# Search over pressure for the target lattice parameter c of WSnO5 (Cc)

At which pressure does the lattice parameter c of WSnO5 (Cc) reach 5.501 Å, within 0.004 Å? We answer this with r2SCAN calculations in VASP 6.6.1. Only the settings 0, 2, 4 and 6 GPa are available for runs.

At 0 GPa, the first calculation yields 5.526 Å. The value so far is too high. Since pressure usually shortens the lattice parameters, the search moves to 2 GPa, which gives 5.500 Å. That is within the tolerance, which ends the search after two runs. Between the runs, exactly 5.501 Å corresponds to about 1.92 GPa by interpolation.